## Locating the biaxial strain in the (001) plane at which Al4As3P (Pmm2) attains a given minimum direct gap

To establish the biaxial strain in the (001) plane that gives Al4As3P (Pmm2) a minimum direct gap of 1.02 eV (tolerance 0.01 eV), a series of PBEsol calculations was performed with VASP. Runs are available at 0, +1, +2 and +3 % and at no other settings.

The first run was performed at 0 % and gave 1.29 eV.

An extreme setting was used for the first run, and its value exceeded the target. The remaining candidates therefore all lay to one side of it. Moving to +1 % gave 1.23 eV.

The value moved towards the target without reaching it. A further calculation at +3 % returned 1.03 eV.

This meets the target: at +3 %, the value is 1.03 eV, reached after three runs.